## Dependence of the density of Al3Pt2 (P-3m1) on the pressure

Calculations with LDA, performed in SIESTA 5.4.2, are used to find the pressure at which Al3Pt2 (P-3m1) has a density of 10.42 g/cm³, allowing a deviation of 0.04 g/cm³. Calculations are available only at the settings 0, 4, 8, 12 and 16 GPa.

The search begins at 12 GPa, where the result is 10.61 g/cm³. It is established that pressure raises the density. Since the value so far is too high, the search moved to 8 GPa, where the calculation gave 10.41 g/cm³. This is close enough to the target of 10.42 g/cm³, and the search stops.